Screening crystals that contain zinc by their c-axis product of resistivity and mean free path

Which of these 12 crystals that contain zinc has a c-axis product of resistivity and mean free path of 6.491 ×10⁻¹⁶ Ω m², within 0.400 ×10⁻¹⁶ Ω m²? The c-axis product of resistivity and mean free path is calculated for one candidate at a time with r2SCAN in the unnamed code.

Earlier calculations give the volume per atom for each candidate:

```
candidate,structure,volume per atom (Å³)
LaZnAl,P-6m2,24.0
CaZn5,P6/mmm,17.0
ZnPt,WC type,14.5
Y3Zn2Ag,P4/mmm,23.0
Sc2ZnGa,P4/mmm,18.5
LiZnGe,P6_3mc,16.2
ZnCu,NiAs type,12.5
Zr2TiZn,P4/mmm,19.5
ZnNi,P4/mmm,11.6
Y3Zn2Cu,P4/mmm,22.0
SrMg2ZnIn,I4mm,26.0
MgZn2Cu,P4/mmm,14.6
```

In earlier results for crystals that contain zinc, the c-axis product of resistivity and mean free path was mostly larger where the volume per atom was larger. This helps decide which candidate to try.

First up is LaZnAl, with a c-axis product of resistivity and mean free path of 10.281 ×10⁻¹⁶ Ω m². That is too high, so next is a crystal with a smaller volume per atom. This is Zr2TiZn, at 19.5 Å³, and it gives 12.748 ×10⁻¹⁶ Ω m². Against the rule of thumb, Zr2TiZn ends up further from the target. The volume per atom is not the only thing that matters here. Since the result is too high, we turn to ZnNi, which has a smaller volume per atom (11.6 Å³). It gives 6.330 ×10⁻¹⁶ Ω m². Found it after three runs. The search ends.